At which biaxial strain in the (0001) plane does the maximum zone-centre phonon frequency without LO shift of Ta2C (CdI2 type) come to 629 cm⁻¹, within 2 cm⁻¹? We answer this with PET-MAD-S 1.6 calculations in UPET. Calculations are available only at -3.6, -2.4, -1.2 and 0 %.

The first run, at −1.2 %, gives 616 cm⁻¹. With the value too low and only one point available, the direction is unclear. A second run at 0 % gives 608 cm⁻¹. A straight line through the two most recent points meets the target near −3.1 %. The run at −3.6 %, the nearest possible setting, yields 647 cm⁻¹. A straight line through the last two runs reaches the target at about −1.9 %. The nearest available setting, −2.4 %, gives 630 cm⁻¹. This result lies within the tolerance, which ends the search after four runs.